# Finding the pressure that gives Rb2S (antifluorite) a target mean nearest-neighbour distance

Using optB88-vdW in SIESTA, we looked for the pressure at which the mean nearest-neighbour distance of Rb2S (antifluorite) equals 3.127 Å to within 0.010 Å. Only the settings 0, 1.5, 3 and 6 GPa are available for runs, so the search is limited to these.

The first run, at 0 GPa, gives 3.349 Å.

Our current value is too high. Physics points the way here: pressure usually brings the atoms closer together. Following that, we moved to 1.5 GPa and obtained 3.275 Å.

The direction is right but the step was too small. Going further to 3 GPa gives 3.219 Å.

Drawing a straight line through the last two results puts the target near 5.5 GPa, so we run at 6 GPa, the closest setting available, and get 3.133 Å.

At 6 GPa we obtain 3.133 Å, close enough to 3.127 Å, and the search stops after four runs.